Setting the band gap of ZnS (zinc blende) by adjusting the share of S replaced by Se

At which share of S replaced by Se does the band gap of ZnS (zinc blende) reach 2.166 eV, within 0.040 eV? Calculations with r2SCAN in VASP answer this. The available settings are 0, 25, 50, 75 and 100 %, and no other values can be run.

Starting at 75 %, we obtain 2.023 eV. The value is below the target. With only one run, the direction is not yet known, so we try 50 % as well and obtain 2.170 eV.

This meets the target of 2.166 eV within the tolerance, and the search ends. For exactly 2.166 eV, interpolation between the runs gives a setting of about 50.7 %.